Among 10 crystals of space group Cm, one is sought whose transverse speed of sound equals 1.5 km/s, to within 0.1 km/s. Candidates are calculated one after another with PET-OMat-S, using UPET 0.3.1. Previous calculations have established the volume per atom of each candidate, and these values are summarized in the table.

| candidate | volume per atom (Å³) |
|---|---|
| AlGa3InAs4P | 24.2 |
| AlGa5As2P4 | 21.8 |
| Al6Co2Ni3Cu | 12.1 |
| YScInN3 | 13.1 |
| Nb3WC2 | 13.8 |
| Si2Ge7Sn3 | 26.2 |
| Cd5HgTe5S | 34.6 |
| Si2Ge3Sn | 24.3 |
| Si3Sn2C3 | 15.5 |
| GaB4P5 | 13.2 |

Among crystals of space group Cm, previous calculations indicate that a larger volume per atom generally accompanies a lower transverse speed of sound. The search is directed accordingly.

1. The search begins with Al6Co2Ni3Cu, for which the calculation gives 3.3 km/s.
2. This result is too high, so a crystal with a larger volume per atom is taken next: Si2Ge3Sn, whose volume per atom is 24.3 Å³. It gives 3.0 km/s.
3. As the result is too high, Cd5HgTe5S is chosen next, its volume per atom of 34.6 Å³ being larger. It produces 1.5 km/s.

Accordingly, this is the crystal sought, and no further candidates need to be examined.